## Finding a crystal with a chosen ionisation energy among films that contain arsenic

Among 10 films that contain arsenic, I want one whose ionisation energy is 4.8 eV, within 0.1 eV. I run LDA in SIESTA, one candidate after another. Structural relaxation was done separately, with PBEsol.

Each candidate's band gap, taken from earlier calculations, is shown below.

<table>
<tr><th>candidate</th><th>crystal structure</th><th>film</th><th>band gap (eV)</th></tr>
<tr><td>In2AsP(11-20)</td><td>R3m</td><td>8.5 Å</td><td>1.122</td></tr>
<tr><td>AlGa2As3(010)</td><td>Imm2</td><td>12.1 Å</td><td>0.884</td></tr>
<tr><td>InBAs2(11-20)</td><td>R3m</td><td>5.7 Å</td><td>0.423</td></tr>
<tr><td>BaSrZnAs2(11-20)</td><td>P3m1</td><td>6.6 Å</td><td>0.972</td></tr>
<tr><td>In5SbAs4(100)</td><td>I-4m2</td><td>6.6 Å</td><td>0.190</td></tr>
<tr><td>B2SbAs(11-20)</td><td>R3m</td><td>8.9 Å</td><td>0.313</td></tr>
<tr><td>AlGaInAs3(100)</td><td>Imm2</td><td>4.1 Å</td><td>1.514</td></tr>
<tr><td>AlGa4As3P2(100)</td><td>I-4m2</td><td>7.9 Å</td><td>1.030</td></tr>
<tr><td>AlGa4As4P(010)</td><td>Cm</td><td>7.9 Å</td><td>1.032</td></tr>
<tr><td>GaAlAs2(11-20)</td><td>R3m</td><td>4.0 Å</td><td>1.726</td></tr>
</table>

For films that contain arsenic, I know from earlier results that the ionisation energy is mostly higher when the band gap is larger. I pick candidates accordingly.

In2AsP(11-20) comes first. It gives 5.2 eV.

That is above the target. Next is AlGa2As3(010), with a smaller band gap of 0.884 eV. Result: 5.2 eV.

Too high. Moving to a smaller band gap, the next choice is B2SbAs(11-20) (0.313 eV), which yields 5.1 eV.

The result is above the target, so the next pick has a smaller band gap. That is In5SbAs4(100), with 0.190 eV, and it gives 4.8 eV.

That matches 4.8 eV, so the search ends here.